Finding the biaxial strain in the (001) plane that gives BaSrTi2O6 (I4mm) a set density

At which biaxial strain in the (001) plane does the density of BaSrTi2O6 (I4mm) come to 5.65 g/cm³, within 0.01 g/cm³? We find out with PBEsol in VASP 6.6.1. We restrict the search to the settings we can compute, which are -2.4, -1.2, 0, +1.2 and +2.4 %.

Run one uses -2.4 % and yields 5.73 g/cm³.

Physics points the way here: stretching a crystal usually lowers its density. With the value too high, we pick 0 %. The result is 5.65 g/cm³.

This is close enough. We end the search here.